# Tuning the volume per atom of ZrNiSi2 (Pmn2_1) by means of the biaxial strain in the (001) plane

Target: a volume per atom of 14.42 Å³ for ZrNiSi2 (Pmn2_1), within 0.01 Å³. The setting varied is biaxial strain in the (001) plane, and each run is carried out with MACE-MPA-0 in MACE. The workflow supports runs at the following settings only: -1, -0.5, 0, +0.5 and +1 %.

The search begins with a run at 0 %. The result is 14.28 Å³.

Because stretching a crystal usually gives it more volume and the current value is too low, the workflow selects +1 % as the next setting. It returns 14.41 Å³. The run at +1 % gives 14.41 Å³, which is close enough to 14.42 Å³. In total, two runs were needed.